Using Quantum ESPRESSO 7.5 with PBEsol, we looked for the biaxial strain in its plane at which ZrS2 (single layer) attains a film height of 3.118 Å, accepting results within 0.006 Å. Runs are available at -1.5, 0, +1.5 and +3 % and at no other settings.

At -1.5 %, the starting point, the result is 3.163 Å.

Because the first run was already at a limit of the range and came out too high, the remaining choices all fall on one side. 0 % was next in line and produced 3.134 Å.

Following a straight line through the two most recent runs, we expect the target around +0.8 %. At +1.5 %, the nearest available setting, we obtain 3.106 Å.

The target of 3.118 Å is bracketed by the results for 0 % and +1.5 %, adjacent settings, but both miss the tolerance. The best available choice is +1.5 %, giving 3.106 Å. Drawing a straight line between the two results, the target would be reached at about +0.9 %.